Using UPET with PET-OMat-S, I determine which of 15 films with (11-20) faces has a surface energy of 2.58 J/m², to within 0.09 J/m², by calculating one candidate after another.

Known values of the mean nearest-neighbour distance, from earlier calculations, for each candidate:

```
candidate	crystal structure	film	mean nearest-neighbour distance (Å)
Ta2AlC(11-20)	P6_3/mmc	7.7 Å	2.2879
TiAs(11-20)	P6_3/mmc	9.1 Å	2.4953
CaZn2Sb2(11-20)	P-3m1	6.6 Å	2.7747
Si3Ge2C(11-20)	P3m1	7.2 Å	2.1514
MgBC(11-20)	P-6m2	10.0 Å	1.8745
AlIn2Sb3(11-20)	P3m1	6.8 Å	2.7772
In2Bi(11-20)	P6_3/mmc	8.3 Å	3.1762
CrCdSe2(11-20)	R3m	4.2 Å	2.5189
BeGeAsP(11-20)	R3m	9.4 Å	2.2298
Al2InP3(11-20)	P3m1	7.9 Å	2.3811
Al2AsP(11-20)	R3m	4.0 Å	2.3513
CoPdO2(11-20)	R-3m	5.7 Å	1.9153
SiSn2Pb(11-20)	R3m	6.7 Å	2.7455
AlGa2In2As5(11-20)	R3m	6.2 Å	2.5116
NbN(11-20)	WC type	5.9 Å	2.1127
```

I guide the choice by a trend seen in earlier results for films with (11-20) faces: those with a larger mean nearest-neighbour distance mostly have a lower surface energy.

For the first candidate, In2Bi(11-20), the result is 0.28 J/m².

Too low. The next candidate has a smaller mean nearest-neighbour distance: NbN(11-20) (2.1127 Å). The result is 2.66 J/m².

With this crystal the target is met, and I end the search after two runs.